At which pressure does ScS (rock salt) attain a maximum zone-centre phonon frequency without LO shift of 339.0 cm⁻¹ (tolerance 2.0 cm⁻¹)? This is addressed with PBEsol calculations performed in VASP 6.6.1. Calculations are available only at the following settings: 0, 2.5, 5 and 7.5 GPa.

An initial run at 0 GPa gives 325.2 cm⁻¹. With the first result, obtained at the end of the range, lying below the target, the remaining candidates all lie on one side. 5 GPa follows and yields 352.4 cm⁻¹. The linear estimate is 2.5 GPa. The nearest setting, 2.5 GPa, is calculated next and gives 339.3 cm⁻¹. This agrees with the target within the tolerance. The search ends after three runs.